A search among mercury-doped crystals that contain oxygen for a given maximum gap near the Fermi level

Which of 14 mercury-doped crystals that contain oxygen has a maximum gap near the Fermi level of 4.454 eV, within 0.100 eV? The maximum gap near the Fermi level is calculated with r2SCAN in VASP 6.6.1, one candidate at a time.

Earlier calculations already provide the distance to the site's neighbours for each candidate. These values are:

| candidate | crystal structure | defect | mean distance to neighbours (Å) |
|---|---|---|---|
| Li2WSnO6 | R3 | Hg-doped, cell of 40 atoms | 2.188 |
| NaNO3 | R-3c | Hg-doped, cell of 40 atoms | 2.590 |
| Li2ZrTeO6 | R3 | Hg-doped, cell of 40 atoms | 2.177 |
| In2O3 | R-3c | Hg-doped, cell of 30 atoms | 2.319 |
| SrLaAlO4 | I4mm | Hg-doped, cell of 35 atoms | 2.193 |
| BPO4 | I-4 | Hg-doped, cell of 48 atoms | 2.109 |
| MgAlInO4 | Imma | Hg-doped, cell of 28 atoms | 2.250 |
| ScGaCu2O4 | P-3m1 | Hg-doped, cell of 32 atoms | 2.291 |
| CaTaAlO5 | C2/c | Hg-doped, cell of 32 atoms | 2.140 |
| Na2MgC2O6 | R-3 | Hg-doped, cell of 44 atoms | 2.666 |
| InAgO2 | R-3m | Hg-doped, cell of 28 atoms | 2.355 |
| AlIn3O6 | R3 | Hg-doped, cell of 40 atoms | 2.333 |
| Na3BiO4 | P2/c | Hg-doped, cell of 32 atoms | 2.435 |
| AlGa3O6 | R3 | Hg-doped, cell of 40 atoms | 2.243 |

Among mercury-doped crystals that contain oxygen, a larger distance to the site's neighbours has mostly gone with a smaller maximum gap near the Fermi level in earlier results, and the search uses this as a guide.

The search begins with Hg-doped NaNO3, which gives 1.691 eV. To bring the value up, Hg-doped SrLaAlO4 is chosen for its smaller distance to the site's neighbours of 2.193 Å. It yields 2.591 eV. Below target, so the search moves to Hg-doped BPO4, with a smaller distance to the site's neighbours (2.109 Å), and obtains 4.403 eV. This is the crystal the search was looking for.